Biaxial strain in the (10-10) plane and the strain normal to the plane of La2GaAu4Sb (R-3m)

The task is to find the biaxial strain in the (10-10) plane that brings the strain normal to the plane of La2GaAu4Sb (R-3m) to −3.13 %. A deviation of up to 0.40 % is accepted. We use PBEsol in VASP 6.6.1. We can compute results at -2.4, -1.2, +1.2 and +2.4 %, and at no other setting.

A first run at +1.2 % gives −1.81 %.

The current result is too high. Because a crystal that is stretched in a plane usually gets thinner across it, the search turned to +2.4 %, which gave −3.37 %.

The result lies within the tolerance. No further runs are needed.

An interpolation between the runs gives about +2.22 % for exactly −3.13 %.